The aim was to find the number of layers at which the band gap of HfSeS (C2/m) reached 0.610 eV, within 0.005 eV. Calculations with PBEsol in GPAW were used to answer this. The geometries had been relaxed with a different method, r2SCAN+D3(BJ), prior to these calculations. The workflow allowed runs at 1, 2, 3 and 5 layers and at no other settings.

The search began at 5 layers, which gave 0.513 eV.

A value that was too low came from the first run, which had used the setting at the end of the range. The search therefore continued with 2 layers on the only side left, and this run gave 0.565 eV.

The previous step moved in the right direction without reaching the target, so the search continued at 1 layer, which gave 0.613 eV.

This was within the tolerance of the target, and the search ended after three runs.

For reference, the runs described above are listed below in the order in which they were made.

| layers | band gap (eV) |
|---|---|
| 5 | 0.513 |
| 2 | 0.565 |
| 1 | 0.613 |